For 10 crystals of three elements, the aim is to find one with a longitudinal speed of sound of 6.17 km/s (tolerance 0.20 km/s). The longitudinal speed of sound was obtained one candidate at a time, using PBE in VASP.

From earlier calculations, mean nearest-neighbour distance is available for every candidate and is given in the table below.

| candidate | mean nearest-neighbour distance (Å) |
|---|---|
| ScPdSb (half-Heusler) | 2.76 |
| Ti2TaB6 (R-3m) | 1.97 |
| Ta2VC3 (P-3m1) | 2.18 |
| CsTlBr3 (cubic perovskite) | 3.18 |
| Ga2CdTe4 (I-4) | 2.70 |
| BaTaO3 (cubic perovskite) | 2.24 |
| YAlO3 (cubic perovskite) | 2.01 |
| Hf5C2N3 (R-3m) | 2.28 |
| NbAlRu2 (Heusler) | 2.68 |
| CoNiPt2 (Pmmm) | 2.65 |

Since earlier results for crystals of three elements show that a lower longitudinal speed of sound is mostly found together with a larger mean nearest-neighbour distance, the candidates were chosen accordingly.

Starting with YAlO3, a value of 8.51 km/s is found. Too high a value is obtained, so the search moves to a larger mean nearest-neighbour distance. Hf5C2N3, at 2.28 Å, gives 6.17 km/s. This crystal meets the tolerance and is the one that was looked for.